Let's find the pressure at which the lattice parameter c of CoCuAg (Imm2) hits 8.2824 Å, within 0.0100 Å. We use UPET 0.3.1 with PET-OMat-S for each run. The list of possible settings is short: 0, 3, 6 and 9 GPa. Nothing outside that list can be run.

At 0 GPa, our first calculation comes out at 8.5259 Å. The result is too high. It helps to recall that pressure usually shortens the lattice parameters. Following that, we try 3 GPa, which gives 8.4355 Å. From the last two runs, a linear estimate says about 8.1 GPa. We go to 9 GPa, as close as we can get, and the result is 8.2835 Å. That is within the tolerance of the target, so the search ends here.